My aim was to find the pressure for which the minimum optical phonon frequency of SiO2 (P3_121) comes to 120.28 cm⁻¹ with an accuracy of 2.00 cm⁻¹. I did this with PBE in CP2K. My calculations are limited to the settings 0, 5, 10 and 20 GPa.

I began with a run at 20 GPa, which gave 164.89 cm⁻¹. The starting setting was already at the limit of the range, and the value was too high, so only one direction was left to search. The run with 5 GPa gave 138.31 cm⁻¹.

I drew a straight line through my last two results, which crosses the target near −5.2 GPa. The nearest setting available was 0 GPa, giving 121.26 cm⁻¹. Because this result is within the tolerance of the target, I did not need any further runs.